AlInO3 (R32): search over strain along [1-100] under uniaxial stress for a target band gap

Aim of this series: the strain along [1-100] under uniaxial stress giving AlInO3 (R32) a band gap of 2.50 eV within 0.01 eV, found from runs with PBEsol in VASP. Settings available for the runs: -1.5, 0, +1.5 and +3 %. Nothing in between could be run.

Run 1 was made at +3 % and gave 2.29 eV. The result of the first run, made at an end of the range of settings, was too low. That left only the settings on one side. 0 % was tried next and gave 2.47 eV. The change went toward the target but did not reach it. A run further on, at −1.5 %, gave 2.50 eV. That met the target within the tolerance. The search was closed after three runs.